Calculations with PBE in CP2K are made, candidate by candidate, to find which of 9 crystals that contain boron reaches a shear modulus of 41.2 GPa within 3.0 GPa. Values of formation energy from earlier calculations are available for all candidates. They are given below.

| candidate | structure | formation energy (eV/atom) |
|---|---|---|
| GaBPN | P3m1 | -0.4343 |
| B3PN2 | Imm2 | -0.5175 |
| InBP2 | P3m1 | 0.1553 |
| InBP2 | P-4m2 | 0.0408 |
| B3AsPN | P3m1 | -0.0552 |
| AlB3P4 | P-43m | -0.2472 |
| AlBSbAs | R3m | 0.0452 |
| InBN2 | P-4m2 | 0.0586 |
| InBSbP | R3m | 0.1193 |

A trend is known from earlier results for crystals that contain boron: a higher formation energy mostly goes with a lower shear modulus. It is applied here to guide the choice.

1. For AlBSbAs, the first candidate, a shear modulus of 53.8 GPa is obtained.
2. A higher formation energy is sought because the last value is too high. The candidate InBN2 (0.0586 eV/atom) is taken and gives 107.7 GPa.
3. The value obtained for InBN2 moved in the wrong direction, so the formation energy alone does not decide the outcome. Further candidates are calculated. As the last value lies above the target, InBP2 (P3m1), with a higher formation energy of 0.1553 eV/atom, follows. It yields 41.7 GPa.

With 41.7 GPa, InBP2 (P3m1) meets the target of 41.2 GPa after three runs.